Target: an elastic constant C33 of 177 GPa, within 5 GPa, among 12 crystals that contain zinc. Each candidate is calculated separately with LDA in CP2K 2026.2.

Values of the formation energy from earlier calculations are given for each candidate in the table below.

```
candidate             formation energy (eV/atom)
ZnSnSb2 (I-42d)                           −0.029
Zn5Te2S3 (R3m)                            −0.658
ZnPbTe2 (P6_3mc)                          −0.206
ZnGeTe2 (R-3m)                            −0.115
Mg2ZnCdO4 (P3m1)                          −2.024
Zn3CdO4 (P-4m2)                           −1.485
Zn2PCl (P-6m2)                            −0.345
Zn2GeTe3 (P3m1)                           −0.165
ZnCdTe2 (P3m1)                            −0.374
ZnO (wurtzite)                            −1.644
HgZnTe2 (P3m1)                            −0.257
Zn2Sn2TeSe3 (P4/mmm)                      −0.273
```

For crystals that contain zinc, earlier results indicate that the elastic constant C33 is mostly lower when the formation energy is higher. This is used to select candidates. The first candidate is ZnSnSb2. Its elastic constant C33 comes out as 76 GPa. This is too low, so a crystal with a lower formation energy is next: Zn3CdO4, with a formation energy of −1.485 eV/atom. It gives 174 GPa. This meets the target within the tolerance, and the search among the crystals ends here.